## Dependence of the volume per atom of Al2SbP (P-4m2) on strain along [100] under uniaxial stress, with a search for a set value

The question addressed here is at which strain along [100] under uniaxial stress the volume per atom of Al2SbP (P-4m2) equals 24.887 Å³ to within 0.030 Å³. Calculations with PET-OMat-S in UPET 0.3.1 are used to answer it. The available runs are restricted to the settings -2.4, -1.2, 0, +1.2 and +2.4 %.

The first run, at 0 %, gives 25.189 Å³.

The last value was too high. Because stretching a crystal usually gives it more volume, the search continued at -2.4 %, where the value is 24.880 Å³. With this result the target of 24.887 Å³ is met within the tolerance, and the search ends.